This entry determines, by calculations with PBE+D3(BJ) in the unnamed plane-wave code, the isotropic strain that brings the pressure of MgI2 (CdI2 type) to -0.39 GPa within 0.05 GPa. Results can be obtained at -2.5, -2, -1.5, -1, -0.5, +0.5, +1, +1.5, +2.5 and +3 % and at no other setting.

The initial run is made at -2.5 % and gives 1.80 GPa.

The value so far is too high. Since compressing the lattice raises the pressure, the next setting is -2 %, which gives 1.38 GPa.

Drawing a straight line through the two latest results gives roughly +0.11 %. The run is made at +0.5 %, the nearest available, and returns -0.28 GPa.

The previous step moved towards the target without reaching it. Continuing to +1.5 % yields -0.76 GPa.

The results at +0.5 % and +1.5 % lie on either side of the target. A run at the intermediate setting +1 % gives -0.54 GPa.

The search ends without a setting within the tolerance. Neighbouring settings +0.5 % and +1 % give results on either side of -0.39 GPa. Of these, +0.5 % is closer, with -0.28 GPa. Interpolating linearly places the target at about +0.71 %.

All runs are summarised in the table below, in chronological order.

```
strain (%)  pressure (GPa)
-2.5                  1.80
-2                    1.38
0.5                  -0.28
1.5                  -0.76
1                    -0.54
```